My aim was a crystal with a density of 5.9 g/cm³, within 0.4 g/cm³, chosen from 12 crystals of space group P-3m1. I calculated each candidate's density in turn with PBE in VASP. The table gives the mean atomic mass of each candidate, which I knew beforehand:

| candidate | mean atomic mass (u) |
|---|---|
| Si2As3 | 56.19 |
| Zr7B | 81.17 |
| TaBe2P3 | 48.65 |
| Sr2B2C | 41.77 |
| Hf3C2 | 111.90 |
| Ga4SnS3 | 61.72 |
| MgB | 17.56 |
| Os2C3 | 83.30 |
| B3C2 | 11.29 |
| Zn2Pb | 112.65 |
| Mg2S | 26.89 |
| NbMo3Te8 | 116.80 |

For crystals of space group P-3m1, earlier results show a clear tendency: a higher mean atomic mass mostly comes with a higher density. I let this guide the choice.

The search opens with Os2C3, whose density turns out to be 13.1 g/cm³. The value is too high, so the next candidate has a lower mean atomic mass: B3C2, at 11.29 u, giving 2.5 g/cm³. By a straight line through the last two points, the target should lie at a mean atomic mass near 34.39 u. I chose Sr2B2C (41.77 u) and got 3.8 g/cm³. A straight line through the last two results puts the target at a mean atomic mass of about 91.01 u. Of the remaining candidates, Zr7B comes nearest (81.17 u), and it gives 6.2 g/cm³. This is the crystal I was looking for, and the search ends after four runs.